### Strain along [0001] under uniaxial stress as a control on the maximum zone-centre phonon frequency without LO shift of Ga3AlAs4 (P3m1)

This search looks for the strain along [0001] under uniaxial stress that brings the maximum zone-centre phonon frequency without LO shift of Ga3AlAs4 (P3m1) to 342.4 cm⁻¹ within 0.5 cm⁻¹. All runs use MACE-MPA-0+D3(BJ) in MACE 0.3.16. Only the settings -1.5, -0.75, 0, +0.75 and +1.5 % were available for the runs.

A first run is made at +1.5 % and gives 341.2 cm⁻¹. With the first setting already at the limit of the range and its result too low, every remaining candidate lies on one side. Next in line is 0 %, with a result of 345.3 cm⁻¹. Drawing a straight line through the last two results puts the target at about +1.06 %. Of the available settings, +0.75 % is nearest, and it gives 342.6 cm⁻¹. That result lies close enough to 342.4 cm⁻¹, so no further run is needed.

The table that follows gives every run in the sequence in which it was carried out.

```
strain (%)	max. phonon at Γ, no LO shift (cm⁻¹)
1.5	341.2
0	345.3
0.75	342.6
```